## Biaxial strain in the (001) plane as a control on the volume per atom of Ti3PdSi4 (Pm)

We want the volume per atom of Ti3PdSi4 (Pm) at 14.745 Å³, within 0.020 Å³. Calculations with PET-MAD-S 1.6 in UPET tell us which biaxial strain in the (001) plane achieves this. Here the calculation accepts only a few settings, namely -2, -1, 0, +1 and +2 %.

The first run, at 0 %, gives 14.867 Å³. The last value is too high, and stretching a crystal usually gives it more volume. So we step to -2 %, where the calculation returns 14.643 Å³. If we draw a straight line through the last two results, it hits the target near -1.1 %. At -1 %, the nearest setting, we obtain 14.756 Å³. This is within the tolerance, so the search stops here.